For KH (rock salt), the pressure is changed until the Young's modulus comes to 38.6 GPa, within 0.6 GPa. Method: PBEsol. Program: VASP. Runs are available only at 0, 1.5, 3 and 6 GPa.

The search starts at 0 GPa. The result is 26.8 GPa.

The first run sat at an extreme setting and came out too low. That leaves settings on one side only. 1.5 GPa is next. It gives 31.5 GPa.

A linear estimate from the last two runs puts the target at about 3.8 GPa. The next run is at 3 GPa, the nearest setting. Result: 34.9 GPa.

A straight line through the two latest runs meets the target at about 4.6 GPa. At 6 GPa, the nearest setting, the run gives 38.8 GPa.

This meets the target of 38.6 GPa. No further runs.